We have 12 crystals that contain oxygen, and we want the one whose effective electron mass comes to 0.786 mₑ, give or take 0.040 mₑ. Each candidate gets its own PBE calculation in VASP.

Each candidate's minimum direct gap is already known from earlier calculations, and the table collects them:

| candidate | structure | minimum direct gap (eV) |
|---|---|---|
| SrSn2PbO6 | Pmm2 | 1.7 |
| ZnIn4CdO8 | F-43m | 1.0 |
| NaNbBi2O6 | P4mm | 1.8 |
| YSc2Al3O9 | Cmmm | 2.0 |
| ScAl2GaO6 | P-3m1 | 3.2 |
| MgZn2O3 | C2 | 1.5 |
| Zr4HfO10 | I4/m | 3.6 |
| TaPb2BiO6 | Pmm2 | 1.9 |
| CsLiH4SO5 | Cm | 5.0 |
| CaCO3 | R-3c | 5.1 |
| NaLi3C2O6 | C2/m | 4.0 |
| ZrSiO4 | F-43m | 4.9 |

To choose the next candidate, we lean on earlier results for crystals that contain oxygen, which show that those with a larger minimum direct gap mostly have a larger effective electron mass.

The first candidate is YSc2Al3O9, which gives 0.742 mₑ.

With the value below the target, ScAl2GaO6 is tried next for its larger minimum direct gap of 3.2 eV. The result is 0.433 mₑ.

With ScAl2GaO6 we actually got further from the target, which the rule of thumb didn't predict. Clearly the minimum direct gap doesn't decide everything. As the result falls short of the target, NaLi3C2O6, with a larger minimum direct gap of 4.0 eV, is calculated next and gives 0.765 mₑ.

So this crystal is the one we wanted, and we are done.